We want the strain along [0001] under uniaxial stress at which SrSb2O6 (P-31m) has a band gap of 4.68 eV, to within 0.01 eV, and we find it with HSE06@PBE calculations in GPAW. Before these calculations, the structures had been relaxed with PBEsol. The possible settings are -3, -2, -1 and 0 %. Runs at other values are not an option.

At 0 %, the first calculation comes out at 4.70 eV. The opening run sat at one end of the range of settings, and its value was too high. With only one direction left to explore, we move to −1 %, which produces 4.68 eV. That is close enough, and the search ends.